### The pressure at which Hf3Ti3C4 (P3m1) reaches a given mean nearest-neighbour distance

Question: at which pressure does the mean nearest-neighbour distance of Hf3Ti3C4 (P3m1) reach 2.1223 Å, within 0.0020 Å? Calculations with r2SCAN in VASP 6.6.1 answer it. The calculations can be done at 0, 4, 8, 12 and 16 GPa and at no other setting.

Start at 8 GPa. Result: 2.1404 Å.

Because pressure usually brings the atoms closer together and the current value is too high, the next setting to try is 12 GPa. This yields 2.1305 Å.

The last two runs define a straight line. It hits the target near 15.3 GPa. The run at 16 GPa, the nearest setting, gives 2.1213 Å.

The target was 2.1223 Å. This result is within the tolerance, so the search ends.